The aim is to find the biaxial strain in the (001) plane at which the minimum direct gap of SiO2 (C2/c) equals 9.818 eV to within 0.010 eV. I use GLLB-SC calculations carried out with GPAW. All structures were relaxed with PBEsol prior to the calculations reported here. Only the settings -4.5, -3, -1.5 and 0 % could be computed, so the answer has to be chosen from among them.

The initial run at 0 % gives a value of 9.657 eV.
My first result, obtained at one limit of the settings, was below the target. With only one direction left to explore, I ran -3 % next and obtained 9.915 eV.
A linear estimate from the last two points gives about -1.9 %. I therefore run at -1.5 %, the nearest available setting, and get 9.814 eV.
The result agrees with 9.818 eV within the tolerance, which concluded the search. In total I made three runs.